My target is a density of 3.752 g/cm³ for AlAs (zinc blende), with a tolerance of 0.008 g/cm³. I vary the biaxial strain in the (001) plane and calculate each setting with PBEsol in VASP. I can only run calculations at the following settings: -3, -2, -1 and 0 %.

I started at 0 %, which gives 3.691 g/cm³. The value so far was too low. Since stretching a crystal usually lowers its density, I moved to −1 %, on the side this points to, and obtained 3.729 g/cm³. A straight line through the last two runs reaches the target at about −1.6 %. The nearest available setting is −2 %, which gives 3.769 g/cm³. The search stops here without success. Between the neighbouring settings −2 % and −1 %, the result passes the target of 3.752 g/cm³, but neither of them comes within the tolerance. Of the two, −2 % is closer, giving 3.769 g/cm³. Linear interpolation between their results puts the target at about −1.6 %.